The question here is which of 12 crystals of space group P6_3mc that contain oxygen has a density of 4.6 g/cm³, within 0.2 g/cm³. The density is calculated one candidate at a time with MACE-MPA-0 in MACE.

Before the search starts, the mean atomic mass of each candidate is known. The values are given below.

| candidate | mean atomic mass (u) |
|---|---|
| Li2Fe3TeO8 | 31 |
| TiSiO4 | 23 |
| Ti3NbO8 | 30 |
| MgAg6O4 | 67 |
| CdO | 64 |
| HfGeO4 | 53 |
| HfSiO4 | 45 |
| ZrSiO4 | 31 |
| BaNiO3 | 49 |
| BaGeO3 | 52 |
| MgZn2O3 | 34 |
| Ca2SiO4 | 25 |

Earlier results for crystals of space group P6_3mc that contain oxygen show that those with a higher mean atomic mass mostly also have a higher density. This was used to guide the choice of candidates.

The first candidate is BaNiO3, and its density comes out as 5.9 g/cm³.

The result lies above the target, so MgZn2O3 is tried next, as its mean atomic mass is lower (34 u). It gives 4.6 g/cm³.

This is within the tolerance of the target, so this crystal is the one that was looked for.